The question now is at which strain along [010] under uniaxial stress the density of Ag3Sn (Pmmn) reaches 9.728 g/cm³, to within 0.004 g/cm³. I answer it with r2SCAN+SOC calculations in the unnamed plane-wave code. Runs are possible at -1.5, -0.75, 0, +0.75 and +1.5 %, and at no other settings.

At 0 % I obtain 9.768 g/cm³. I have a value that is too high. Because stretching a crystal usually lowers its density, the next setting to try is +0.75 %, and it yields 9.747 g/cm³. If the value changed linearly, the target would be reached at about +1.43 %. The closest available setting is +1.5 %. It gives 9.728 g/cm³. This is close enough to the target of 9.728 g/cm³, and the search ends after three runs.